For PtTe2 (CdI2 type), the thickness of a film with (10-10) faces is sought at which a surface energy of 0.42 J/m² is obtained, with a tolerance of 0.01 J/m². All runs were carried out with PBEsol in GPAW. Runs can be carried out at 3.5, 7, 10.5 and 14 Å and at no other settings.

The first calculation, at 7 Å, gives 0.54 J/m². A second run is required because the first value lies above the target and a single point does not indicate the direction. At 10.5 Å, 0.67 J/m² is obtained. The previous step went in the wrong direction, so the next calculation is performed at 3.5 Å, on the other side, and gives 0.42 J/m². This is within the tolerance of the target, 0.42 J/m², and the search was ended after three runs.